### A target mean nearest-neighbour distance among crystals of 5 elements

We searched 11 crystals of 5 elements for a mean nearest-neighbour distance of 1.9159 Å within 0.0400 Å, calculating one candidate at a time with PBE+D3(BJ) in CP2K.

Candidates and their mean atomic mass, known beforehand:

```
candidate       structure  mean atomic mass (u)
Zn4SiGeSn2N8           P1                 44.48
Al2In2SbAs2P         Pmm2                 73.27
Ca8SbAsP2I4           P-1                 67.93
Bi4Sb4Te3Se3S6         Pm                106.75
AlGaIn2Sb3As         Amm2                 95.82
Al3GaB4As4N4        P-6m2                 34.35
BaSrIClF2              Pm                 70.88
BaInBO3F2           P-62c                 43.62
Cs2ZnSeSO6           R-3m                 48.93
Sr4Sn2BiSbP4         I4mm                 86.88
AlIn2BSb2As2         Cmm2                 82.60
```

Earlier results for crystals of 5 elements show that those with a higher mean atomic mass mostly have a larger mean nearest-neighbour distance, which guides the choice. The first candidate is Ca8SbAsP2I4, with a mean nearest-neighbour distance of 2.9729 Å. Since the value is too high, we pick Al3GaB4As4N4 with its lower mean atomic mass (34.35 u) and obtain 1.8781 Å. The result is within tolerance, so this is the crystal sought, and the search ends after two runs.